## Picking one of the crystals that contain silver by its density

The question was which of 11 crystals that contain silver had a density of 5.2 g/cm³, within 0.2 g/cm³. We calculated the density one candidate at a time, with SevenNet-l3i5 in SevenNet 0.13.0. The table below lists the known mean atomic mass of each candidate.

| candidate | structure | mean atomic mass (u) |
|---|---|---|
| Al4Ag | P-6m2 | 43 |
| NbAgRu2 | Heusler | 101 |
| BaAg2GeSe2S2 | Fmm2 | 81 |
| In2NiCu2Ag3 | R3m | 92 |
| Nb8Ag2O21 | C2/m | 42 |
| SrAg2 | Imma | 101 |
| AlCuAgPt | Pmmm | 98 |
| CuAgPtSn | F-43m | 121 |
| ZnAg2PbS4 | I-42m | 77 |
| Fe2Ag3Pd3 | P4mm | 94 |
| Zn2AgAuPd2 | P-6m2 | 108 |

The choice followed earlier results for crystals that contain silver. In these, the density was mostly higher where the mean atomic mass was higher.

The first candidate was Al4Ag. Its density came out as 4.3 g/cm³.

This was too low. We picked ZnAg2PbS4, with a higher mean atomic mass of 77 u. The result was 5.3 g/cm³.

That was within the tolerance, so this crystal was the one sought. No more crystals were tried.